Finding the biaxial strain in the (0001) plane that gives Sc2Ge2Te5 (P-3m1) a chosen band gap

Using rev-vdW-DF2 in VASP, we look for the biaxial strain in the (0001) plane that brings the band gap of Sc2Ge2Te5 (P-3m1) to 0.728 eV, within 0.005 eV. You may choose only among -1, 0, +1 and +2 %, since no other settings can be run.

A first calculation at 0 % yields 0.651 eV. We are below the target, but one run cannot tell us the direction. A second run at −1 % gives 0.568 eV. If we draw a straight line through the last two results, it meets the target at roughly +0.9 %. We use the closest setting, +1 %, and obtain 0.725 eV. Since this is close enough to 0.728 eV, the search is complete.

The table below lists all the runs described above, in the order in which they were carried out.

| strain (%) | band gap (eV) |
|---|---|
| 0 | 0.651 |
| −1 | 0.568 |
| 1 | 0.725 |